**The biaxial strain in the (0001) plane required for a chosen density in Si3Sn (P3m1)**

We wish to determine the biaxial strain in the (0001) plane for which Si3Sn (P3m1) has a density of 3.370 g/cm³, allowing a tolerance of 0.009 g/cm³. Each trial is a calculation with PW91, carried out in SIESTA 5.4.2. Runs may be carried out at -1.6, -0.8, 0, +0.8 and +1.6 %, and at no other settings.

We begin at -1.6 %, which yields 3.548 g/cm³. We know from physics that stretching a crystal usually lowers its density. With the present value too high, the appropriate next setting is -0.8 %, and the calculation there gives 3.502 g/cm³. Drawing a straight line through the two most recent points, we expect the target at roughly +1.50 %. The closest setting we can use is +1.6 %. It gives 3.365 g/cm³. The result therefore meets the target within the tolerance. In total, three runs were needed.